I looked among 13 crystals that contain lead for a formation energy of -0.84 eV/atom, within 0.10 eV/atom. The formation energy was calculated for one candidate after another, with HSE06 in VASP 6.6.1.

The table below gives the known mean atomic mass of every candidate.

| candidate | mean atomic mass (u) |
|---|---|
| Sn2PbS3 (P-3m1) | 90.13 |
| CsPbI3 (Pnma) | 144.16 |
| CaGe2PbO6 (Fm-3m) | 48.85 |
| SrHf2PbO6 (Imm2) | 74.78 |
| Cd2SnPbP4 (I-4) | 84.33 |
| BaCa2PbBiSbS (I4mm) | 112.50 |
| Pb3TeSe2 (P2/m) | 151.19 |
| Ca2PbO4 (I4/mmm) | 50.19 |
| RuPb2BiO6 (Fm-3m) | 82.04 |
| Zn2PbO4 (Cmmm) | 57.42 |
| BaHf2PbO6 (Imm2) | 79.75 |
| MgZnPbSe3 (P3m1) | 88.97 |
| Pb4TeSeS2 (P2/m) | 137.44 |

I relied on a trend seen in earlier results for crystals that contain lead: where the mean atomic mass is higher, the formation energy is mostly higher as well. My first calculation was for Cd2SnPbP4. The result is -0.05 eV/atom. That is too high, so I turned next to a crystal with a lower mean atomic mass: Zn2PbO4, whose mean atomic mass is 57.42 u. It gives -1.20 eV/atom. A straight line through the last two results puts the target at a mean atomic mass of about 65.84 u. Of the remaining candidates, SrHf2PbO6 comes closest (74.78 u), and it gives -3.10 eV/atom. Against the rule of thumb, SrHf2PbO6 took the result further from the target. The mean atomic mass alone does not decide the outcome, and the search goes on. Since the result is too low, the next candidate has a higher mean atomic mass. I chose RuPb2BiO6 (82.04 u), which gives -0.93 eV/atom. This is the crystal sought, with a value that matches -0.84 eV/atom within the tolerance.